Calculations with PBEsol in VASP are used to determine the biaxial strain in the (001) plane at which the minimum direct gap of CsMgF3 (cubic perovskite) equals 6.643 eV, within 0.010 eV. It is assumed that runs are possible at 0, +0.8, +1.6 and +2.4 % and at no other settings.

A first run is made at 0 %, and a value of 6.879 eV is obtained. The value from the first run, made at a limiting setting, is too high. The search is thus confined to one side, and +0.8 % is tried next, giving 6.801 eV. A straight line through the last two runs reaches the target at about +2.42 %. The nearest available setting is +2.4 %, which gives 6.645 eV. Since this lies within the tolerance, no further run is needed.